We want to know at what biaxial strain in the (0001) plane the in-plane stress of Si2Ge7Sn (R3m) comes to -2.1 GPa, give or take 0.3 GPa. To find out, we run PET-MAD-S 1.6 in UPET. You can pick from -2, -1, +1 and +2 %, and no other settings are possible for the runs.

Starting at +1 %, we obtain 1.3 GPa. A value that is too high has to be corrected, and because more stretching needs more tensile stress, the correction means going to -2 %. That run gives -3.0 GPa. A linear estimate from the last two runs points to about -1.4 %. We take -1 %, the closest available setting, and get -1.5 GPa. The search ends without a match. The results for -2 % and -1 %, which sit next to each other, bracket the target of -2.1 GPa, yet both miss it by more than the tolerance. -1 % is closer, at -1.5 GPa, and a linear estimate puts the target at about -1.4 %.